For TiPd (Pmma), the strain along [001] under uniaxial stress is varied until the volume per atom is 15.497 Å³ within 0.006 Å³. All runs use r2SCAN in the unnamed code. The available settings are limited to -1, -0.5, 0, +0.5 and +1 %.

First run at 0 %: 15.440 Å³. The current value is too low. It is known that stretching a crystal usually gives it more volume. The next setting is therefore +0.5 %, giving 15.469 Å³. The last two runs, joined by a straight line, put the target at about +0.98 %. The run at +1 %, nearest available, gives 15.500 Å³. That is close enough to the target, so the search stops here.

The following table collects the runs in the sequence in which they were performed.

```
strain (%),volume per atom (Å³)
0,15.440
0.5,15.469
1,15.500
```